Search among 12 films that contain germanium for a work function of 3.626 eV, tolerance 0.040 eV. Each candidate run separately with PBE in Quantum ESPRESSO 7.5.

Each candidate already has a calculated mean nearest-neighbour distance. The values are below.

| candidate | crystal structure | film | mean nearest-neighbour distance (Å) |
|---|---|---|---|
| TiPdGe(10-10) | P-62m | 3.8 Å | 2.5740 |
| CoGe(001) | P2_13 | 4.6 Å | 2.3458 |
| Ti2SiGe(100) | C2/m | 4.4 Å | 2.6343 |
| AlRu2Ge2(001) | – | 7 Å, Ge at the surface | 2.5854 |
| PtGe(001) | Pnma | 9.3 Å | 2.5082 |
| Pd6SiGe2(10-10) | P-62m | 11.6 Å | 2.4990 |
| Ru2SiGe(100) | P2_1 | 14.4 Å | 2.4381 |
| HfVGe(001) | – | 7 Å, Ge at the surface | 2.6487 |
| WSiGe(110) | I4mm | 11.6 Å | 2.5671 |
| TiTaSi3Ge(100) | C2 | 4.3 Å | 2.5360 |
| TiNiSiGe(100) | Pmn2_1 | 5.8 Å | 2.4484 |
| TiNiGe(010) | Pnma | 5.6 Å | 2.4220 |

Earlier results on films that contain germanium: as the mean nearest-neighbour distance rises, the work function mostly falls. A larger mean nearest-neighbour distance usually means a smaller work function. This guides which candidate to try.

Run 1 is WSiGe(110). Its work function comes out at 4.346 eV.

Too high. Next comes HfVGe(001), whose mean nearest-neighbour distance is larger at 2.6487 Å. Its result is 3.161 eV.

Linear estimate for mean nearest-neighbour distance: 2.6167 Å. Ti2SiGe(100) is closest among those left, with 2.6343 Å. Value 3.633 eV.

This is the one. We stop here.